The aim is to identify which of 13 crystals of two elements has a density of 5.4 g/cm³, within 0.5 g/cm³. The density is calculated for one candidate at a time with GAM in VASP.

The mean atomic mass of each candidate is already known and is listed below.

```
candidate	structure	mean atomic mass (u)
IrSe2	rutile	117
NbPt2	I4/mmm	161
SnO2	I-42d	50
NbPt	CsCl type	144
NiSi2	fluorite	38
BeS	zinc blende	21
TaPt2	I4/mmm	190
RuS2	rutile	55
PbO2	Pa-3	80
InS	I4/mmm	73
Sc2S3	C2/m	37
BeTe	zinc blende	68
YP5	P2_1/m	41
```

For crystals of two elements, earlier results indicate that the density is mostly higher where the mean atomic mass is higher. The candidates are chosen on this basis. Starting with YP5, a value of 3.3 g/cm³ was obtained. Being below the target, the result points to a higher mean atomic mass. For RuS2 (mean atomic mass 55 u), the calculation gave 5.2 g/cm³. With this result inside the tolerance, the search among the crystals was concluded after two runs.